# Target lattice parameter c for NbAl3 (I4/mmm): search over the pressure

This page records a search for the pressure that gives NbAl3 (I4/mmm) a lattice parameter c of 8.562 Å, within 0.007 Å. All runs were made with PBE in GPAW. No settings other than 0, 1.5, 3 and 6 GPa are accessible for the runs.

The first run is made at 1.5 GPa, and 8.598 Å is obtained. It is known that pressure usually shortens the lattice parameters. With the current value too high, the search was therefore moved to 6 GPa, which gave 8.502 Å. Linear estimation from the last two runs points to about 3.2 GPa, so 3 GPa is used as the nearest setting. This yields 8.565 Å. Since the tolerance is satisfied, the search stops at this point, after three runs.